### Finding the pressure at which Ni4PdPt3Si8 (Pm) reaches a target lattice parameter a

The lattice parameter a of Ni4PdPt3Si8 (Pm) is to reach 7.977 Å, within 0.009 Å, by a suitable choice of pressure. Calculations with PET-OMat-S in UPET find it. The available settings are limited to 0, 5, 10 and 20 GPa.

Start at 20 GPa: the result is 7.794 Å. With the value too low and given that pressure usually shortens the lattice parameters, the search moves to 10 GPa. Result: 7.867 Å. A linear estimate gives about −5.1 GPa. The nearest setting that can be run is 0 GPa. It gives 7.982 Å. The result meets the target 7.977 Å within the tolerance, so no further run is needed.